Search over strain along [0001] under uniaxial stress for a target minimum optical phonon frequency in MgO (wurtzite)

At which strain along [0001] under uniaxial stress does the minimum optical phonon frequency of MgO (wurtzite) come to 157.48 cm⁻¹, within 0.80 cm⁻¹? Rigid-ion Morse calculations in LAMMPS 22 Jul 2025 were used to find out. Only the settings 0, +0.8, +1.6 and +2.4 % were available for runs.

The first run, at 0 %, gave 160.10 cm⁻¹. Since the first run was already at the limit of the range and gave too high a value, the remaining settings all lay in one direction. +1.6 % was selected next. Result: 151.92 cm⁻¹. A linear estimate from the last two results put the target at about +0.51 %. The run was made at +0.8 %, the closest setting, and gave 155.90 cm⁻¹. Although 157.48 cm⁻¹ fell between the results for 0 % and +0.8 %, neither was within the tolerance, and these two settings were adjacent. The closest run was +0.8 %, which gave 155.90 cm⁻¹. By linear interpolation, the target corresponded to about +0.50 %.

A complete log of the runs, in order of execution, follows.

| strain (%) | min. optical phonon at Γ (cm⁻¹) |
|---|---|
| 0 | 160.10 |
| 1.6 | 151.92 |
| 0.8 | 155.90 |